Finding the biaxial strain in the (001) plane at which LuAu (CsCl type) has the wanted density

For LuAu (CsCl type), the task is to tune the biaxial strain in the (001) plane until the density is 14.10 g/cm³, within 0.02 g/cm³. Each setting is calculated with CHGNet 0.3.0 in the chgnet package. Only the settings -1.5, 0, +1.5 and +3 % are available for runs.

A first run at 0 % yields 14.00 g/cm³.

Our current value was too low. Physics helps here: stretching a crystal usually lowers its density. That fixes the side of the next setting, -1.5 %, and the run there gave 14.11 g/cm³.

That meets the target of 14.10 g/cm³ within the tolerance, which ends the search after two runs.